Using PET-OMat-S in UPET, we went through 14 crystals that contain niobium one candidate at a time, looking for one with a shear modulus of 79.5 GPa, within 4.0 GPa.

The formation energy of each candidate is known from earlier calculations and is listed below.

| candidate | structure | formation energy (eV/atom) |
|---|---|---|
| ZrTi2NbSi6Ge2 | C2 | −0.49 |
| Ti6TaNbSi8 | Fmmm | −0.47 |
| NbAsI | Cm | −0.22 |
| NbAlCN | P4/mmm | −0.53 |
| TaNbV2Se8 | P-1 | −0.61 |
| Nb2CrWN2 | P4mm | −0.68 |
| TiNbCu | P4/nmm | −0.08 |
| TaNb2PdSi4 | Pm | −0.38 |
| ScNbGe2 | Pmn2_1 | −0.56 |
| HfNb2MoN4 | P2/m | −0.93 |
| HfNb2Si6 | C222 | −0.51 |
| Hf2TiNbN4 | Pmmm | −1.59 |
| TiNb4N5 | C2/m | −1.11 |
| NbAl10Co | R-3 | −0.16 |

Earlier work on crystals that contain niobium shows that their formation energy and shear modulus mostly move in opposite directions: a higher formation energy tends to mean a lower shear modulus. This informs our choice.

We begin with NbAsI, whose shear modulus comes out at 16.3 GPa. The result falls short of the target, which points to a lower formation energy. We therefore take Nb2CrWN2 (−0.68 eV/atom) and obtain 139.9 GPa. Following a straight line through the previous two results, the target lies at a formation energy of about −0.46 eV/atom. We therefore take Ti6TaNbSi8, whose formation energy of −0.47 eV/atom is closest among the rest, and obtain 52.5 GPa. Drawing a straight line through the last two points, we expect the target at a formation energy of roughly −0.53 eV/atom. NbAlCN, at −0.53 eV/atom, is the nearest of those remaining and gives 125.5 GPa. The result exceeds the target, which points to a higher formation energy. We therefore take ZrTi2NbSi6Ge2 (−0.49 eV/atom) and obtain 96.4 GPa. At this point the search ends without a match. Going by the results so far and the rule that guided the search, the crystal we are looking for should have a formation energy between −0.49 eV/atom and −0.47 eV/atom, yet none of the untried candidates falls in that range. The closest we came was ZrTi2NbSi6Ge2, with 96.4 GPa.